Calculations with PBEsol in PySCF 2.15.1 are used to find the share of Te replaced by S that brings the effective hole mass of W3MoTe4Se4 (Pm) to 0.997 mₑ, within 0.010 mₑ. The geometries used here had been relaxed with PBE+D3(BJ). Calculations are available only at the following settings: 0, 25, 50 and 75 %.

The run at 75 % comes first and gives 0.826 mₑ. Because the first setting lay at the limit of the range and the value came out too low, only one side is left to search. The run at 50 % gives 0.855 mₑ. The last step fell short of the target, so the search continues to 25 %, which gives 1.003 mₑ. This is within the tolerance, which ends the search after three runs.

The table lists each of these runs in sequence.

| share replaced (%) | hole mass (mₑ) |
|---|---|
| 75 | 0.826 |
| 50 | 0.855 |
| 25 | 1.003 |